Matching a formation energy specification within crystals of space group R-3m

Question: which of 14 crystals of space group R-3m has a formation energy of −1.7637 eV/atom, within 0.0700 eV/atom? The formation energy is calculated for one candidate at a time with PBE in VASP 6.6.1. Each candidate's mean atomic mass is available beforehand, as listed here.

```
candidate    mean atomic mass (u)
CaCd2Ag4Sn                 101.89
Co6CuSn4                    81.09
ZrHfTi2N4                   52.68
AlAuTe2                    119.79
Y3Sc2N5                     42.67
Li2NbCr3O8                  27.91
HgSn3S4                     85.62
Cd2Ag4AuPd                 119.96
ScGa4Co8Ni3                 60.71
Ta4WC5                      96.77
Na4Bi3SbSe8                 92.03
Sc3AlN4                     27.23
Li4FeCo3O8                  24.27
GdInN2                      75.02
```

Guided by earlier results for crystals of space group R-3m, where a higher mean atomic mass mostly came with a higher formation energy, the search picks candidates accordingly.

A first calculation for Li2NbCr3O8 returns −2.2202 eV/atom.

That is too low, so a crystal with a higher mean atomic mass is next: Y3Sc2N5, with a mean atomic mass of 42.67 u. It gives −1.7582 eV/atom.

Target of −1.7637 eV/atom met. This crystal is the one the search was after.